We want the biaxial strain in the (0001) plane that brings the mean nearest-neighbour distance of GaSe (R3m) to 2.447 Å, with a tolerance of 0.001 Å. To find it, we run calculations with LDA in SIESTA 5.4.2 at several settings. Keep in mind that results can be obtained for -1.2, 0, +1.2 and +2.4 % only, so those are the settings we can check.

We start at +1.2 %. The result is 2.440 Å. The current value is too low, and stretching a crystal usually moves its atoms apart. Both together point to +2.4 % as the next setting. Running it gives 2.447 Å. We are within the tolerance now, and the search stops.